**Search among films that contain strontium for a target surface energy**

Using VASP and PBEsol, the surface energy is calculated for candidates from a set of 10 films that contain strontium, one at a time, until a value within 0.02 J/m² of 0.87 J/m² is found.

The mean nearest-neighbour distance of each candidate, known from earlier calculations, is listed below.

| candidate | crystal structure | film | mean nearest-neighbour distance (Å) |
|---|---|---|---|
| BaSrZr2O6(100) | I-42m | 5.8 Å | 2.102 |
| Sr2Si(110) | Pnma | 6.4 Å | 3.002 |
| SrAg4Sb2(10-10) | R-3m | 4.1 Å | 2.787 |
| Sr2SO(11-20) | R-3m | 5.9 Å | 2.561 |
| SrPd2As2(100) | P4/nmm | 8.8 Å | 2.614 |
| SrSi2(100) | I4_1/amd | 8.8 Å | 2.583 |
| Sr2InPO6(110) | Fm-3m | 10.9 Å | 1.935 |
| Sr2TiSnO6(100) | I4/m | 11.2 Å | 2.046 |
| SrCaMg4(10-10) | P6_3mc | 16.5 Å | 3.267 |
| SrAl2Si2(10-11) | P-3m1 | 6.5 Å | 2.582 |

In earlier results for films that contain strontium, crystals with a larger mean nearest-neighbour distance mostly had a lower surface energy, and this is used to direct the search.

1. The search begins with Sr2TiSnO6(100), which gives 1.13 J/m².
2. Above target. Selecting a larger mean nearest-neighbour distance: Sr2SO(11-20), mean nearest-neighbour distance 2.561 Å, result 0.88 J/m².

The result agrees with the target of 0.87 J/m² within the tolerance. This crystal is therefore the one sought, found after two runs.